## Screening crystals that contain phosphorus for a specified estimated Vickers hardness

The aim here is to identify, among 16 crystals that contain phosphorus, a crystal whose estimated Vickers hardness equals 7.95 GPa within 0.30 GPa. Candidates are calculated one after another with PBE+D3 in CP2K. The mean nearest-neighbour distance of each candidate is known from earlier calculations and is listed below.

```
candidate      structure  mean nearest-neighbour distance (Å)
AlIn2AsP2           P3m1                                2.488
Al5GaAsPN4            P3                                1.985
Ga4Sb3P            P-43m                                2.528
AlInAsP             P3m1                                2.488
GaP          zinc blende                                2.372
InP          zinc blende                                2.571
Al2Ga3Sb3P2         Imm2                                2.476
In2BP3             I-4m2                                2.321
Ga4SbP3            P-43m                                2.433
Al2AsP               R3m                                2.399
Ga3In2As4P           R3m                                2.484
Al3As2P             P3m1                                2.419
AlGa2As2P          I-4m2                                2.429
Al3SbAsP            P3m1                                2.461
GaBP2                R3m                                2.074
AlInP2               R3m                                2.416
```

Among crystals that contain phosphorus, a larger mean nearest-neighbour distance has in earlier results mostly gone together with a lower estimated Vickers hardness. The search draws on this tendency.

The search begins with GaBP2, whose estimated Vickers hardness is calculated to be 12.27 GPa.

This result is too high, so a crystal with a larger mean nearest-neighbour distance is taken next: GaP, with a mean nearest-neighbour distance of 2.372 Å. It gives 7.77 GPa.

Accordingly, this is the crystal that was looked for, and no further candidates need be examined.